This section determines, by rSCAN calculations in VASP 6.6.1, the pressure for which the volume per atom of TaO2 (P4_2/mnm) is 11.50 Å³, within 0.02 Å³. The admissible settings for a run are limited to 0, 3, 6 and 9 GPa.

Starting at 0 GPa, the calculation gives 11.74 Å³. At this stage the result was too high. It is known that pressure lowers the volume per atom. Accordingly, the search moved to 3 GPa, where the calculated value was 11.61 Å³. A linear estimate from the last two runs places the target near 5.5 GPa. The closest available setting is 6 GPa, which gives 11.50 Å³. This result lies within the tolerance, and the search ended.